## Finding the strain along [100] under uniaxial stress at which Al2CdTe4 (I-4) reaches a target volume per atom

Calculations with PBE in Quantum ESPRESSO 7.5 are used to determine the strain along [100] under uniaxial stress at which the volume per atom of Al2CdTe4 (I-4) equals 33.75 Å³, within a tolerance of 0.03 Å³. Runs are available at -2, -1, 0, +1 and +2 % and at no other settings.

The run at 0 % serves as a starting point and gives 33.67 Å³.

The value obtained so far is too low. Since stretching a crystal usually gives it more volume, the next run uses +1 %, which gives 33.81 Å³. The search ends without a setting that meets the tolerance. Between the neighbouring settings 0 % and +1 % the result passes the target of 33.75 Å³, yet both results lie outside the tolerance. The best available is +1 %, which gives 33.81 Å³, and a straight-line estimate puts the target at about +0.6 %.